A search among crystals that contain gallium for a chosen band gap

Which of 10 crystals that contain gallium has a band gap of 0.740 eV, within 0.100 eV? We calculate the band gap with HSE03 in VASP, one candidate at a time. All calculations start from structures previously relaxed with PBE.

Each candidate is listed with its mean atomic mass, which is known beforehand.

| candidate | structure | mean atomic mass (u) |
|---|---|---|
| Al3GaB2As5P | Cm | 48.2 |
| YGa2InO6 | R3 | 43.9 |
| YAlGa2N4 | P2/m | 38.9 |
| GaAl3As4 | R3m | 56.3 |
| GaInSbAs3 | P3m1 | 88.5 |
| ScGaO3 | R-3 | 32.5 |
| Al2GaAsP2 | P3m1 | 43.4 |
| Al3GaB2As6 | Cm | 51.8 |
| AlGa6InAs8 | Pm | 72.5 |
| AlGa3Sb4 | Cm | 90.4 |

For crystals that contain gallium, earlier results suggest that the band gap is mostly smaller where the mean atomic mass is higher. We use this as a guide. Starting with ScGaO3, we obtain 5.737 eV. The result lies above the target, so we pick AlGa3Sb4, whose mean atomic mass of 90.4 u is higher. Its result is 0.581 eV. From a straight line through the two most recent results, the target corresponds to a mean atomic mass of about 88.6 u. The closest remaining crystal is GaInSbAs3 (88.5 u), with a result of 0.000 eV. GaInSbAs3 does not follow the rule of thumb, since its result lies further from the target. So the mean atomic mass is not all that counts, and the search continues. Because the last result is too low, the next choice is AlGa6InAs8, a crystal with a lower mean atomic mass (72.5 u). It gives 0.767 eV. AlGa6InAs8 meets the target with 0.767 eV, after four runs.